Reaching a target maximum atomic spin moment in MnCdTe2 (P-3m1) by varying the thickness of a film with (10-10) faces

We want the thickness of a film with (10-10) faces at which MnCdTe2 (P-3m1) has a maximum atomic spin moment of 4.114 μB. A deviation of up to 0.005 μB is acceptable. The calculations use PBE in VASP. Runs are available only at 3.7, 7.3, 11 and 14.7 Å.

First run: at 7.3 Å, the result is 4.140 μB.

The value lies above the target. One point does not fix the direction. So we try 14.7 Å next, which gives 4.216 μB.

Wrong direction. The run at 3.7 Å, on the opposite side, yields 4.111 μB.

This falls within the tolerance. No further runs are needed.